The question here is at which share of Te replaced by S the band gap of Sb2Te3 (single layer) reaches 0.85 eV, to within 0.01 eV. We answer it with PBE+D3 calculations in GPAW. For the structures, we used geometries relaxed with PBE. The runs are restricted to 0, 16.7, 41.7, 75 and 100 %. No other settings can be used.

Starting at 100 %, the result is 1.19 eV.

The first run used the setting at one end of the range, and its value came out too high. That leaves only the settings on one side, so 41.7 % is tried next. It gives 0.85 eV.

The result lies within the tolerance, which ends the search after two runs.